I wanted to know at which pressure the band gap of ZrPtGe (half-Heusler) reaches 1.48 eV, within 0.01 eV. I answered this with calculations using HSE06@PBE in GPAW 26.7.0. Before the calculations, the crystal structures had been relaxed with PBEsol. I can only run the calculation at the following settings: 0, 3, 6 and 12 GPa.

My first run was at 0 GPa, and the result is 1.44 eV. At the extreme setting used first, the result was too low. I therefore turned to the remaining side and ran 6 GPa, which gives 1.52 eV.

Drawing a straight line through the last two points puts the target at about 3.0 GPa. At 3 GPa, the closest available setting, the result is 1.48 eV. That is close enough to 1.48 eV. The search ends at 3 GPa, with 1.48 eV.